**Selecting among crystals that contain thallium by mean nearest-neighbour distance**

The search asks which of 15 crystals that contain thallium has a mean nearest-neighbour distance of 3.221 Å, within 0.050 Å. The mean nearest-neighbour distance is calculated with PBEsol in VASP 6.6.1, one candidate at a time.

Before any calculation of the target property, the mean atomic mass of every candidate was already available, as listed below.

```
candidate	mean atomic mass (u)
Cs2Tl2BrCl5 (I4mm)	93
NbTlO3 (Pbcm)	69
TlAgS2 (I-42d)	94
Tl2BrCl (R-3m)	131
AlTlPN (Pmc2_1)	69
TaTlO3 (Pbcm)	87
Tl2AgBiCl6 (Fm-3m)	94
Tl2PbSe3 (C2/m)	142
La3Zn2Tl (P-3m1)	125
Tl2IBr (P4/mmm)	154
TlCuO (Cmme)	95
TlCuO (Cmcm)	95
Tl2BiSb (P4/mmm)	185
ScTlS2 (P6_3/mmc)	78
TlAuBi2 (P4/mmm)	205
```

Since earlier results for crystals that contain thallium show that those with a higher mean atomic mass mostly also have a larger mean nearest-neighbour distance, the mean atomic mass served as a guide in choosing the next candidate.

The search starts with TlCuO (Cmme), whose mean nearest-neighbour distance comes out at 2.048 Å.

Since the value lies below the target, the search moves to a higher mean atomic mass and takes Tl2BiSb (185 u), which yields 3.350 Å.

Being above the target, this calls for a lower mean atomic mass. The next candidate is therefore Tl2IBr, whose mean atomic mass of 154 u leads to 3.369 Å.

With Tl2IBr, the result moved the wrong way despite the rule of thumb, so other factors besides the mean atomic mass play a part. The search is continued. Since the value lies above the target, the search moves to a lower mean atomic mass and takes Tl2BrCl (131 u), which yields 3.197 Å.

With this the search ended, since this crystal meets the target of 3.221 Å, after four runs in total.